# On the pressure required for a prescribed density of RbLaCuO3 (Imm2)

We determine the pressure at which the density of RbLaCuO3 (Imm2) reaches 6.46 g/cm³ to within 0.02 g/cm³, using PBEsol calculations performed with VASP 6.6.1. The set of settings at which runs were possible comprises 0, 2, 4, 6 and 8 GPa and no others.

The search starts at 8 GPa and returns 6.55 g/cm³. The current value is too high. As pressure raises the density, the appropriate next setting is 4 GPa, for which the calculation returned 6.35 g/cm³. From a linear estimate through the last two points, the target is expected near 6.2 GPa. We therefore run at 6 GPa, the closest available setting, and obtain 6.45 g/cm³. The result agrees with the target of 6.46 g/cm³ within the tolerance, which concludes the search.